**Finding the strain along [1-100] under uniaxial stress that gives SiC (P3m1) its target mean nearest-neighbour distance**

This search fixes the strain along [1-100] under uniaxial stress for which SiC (P3m1) reaches a mean nearest-neighbour distance of 1.887 Å, give or take 0.001 Å. Calculations: r2SCAN, VASP. The setup allows runs at -1.6, -0.8, 0, +0.8 and +1.6 % and at no other settings.

At −0.8 % the calculation returns 1.876 Å.

We know that stretching a crystal usually moves its atoms apart. With the value too low, the next setting is 0 %, and it returns 1.885 Å.

The value moves toward the target but does not reach it, so we go further to +1.6 %: 1.889 Å.

A straight line through the last two runs reaches the target at about +0.80 %. The nearest available setting is +0.8 %, and it gives 1.887 Å.

The result falls within the tolerance, and the search ends.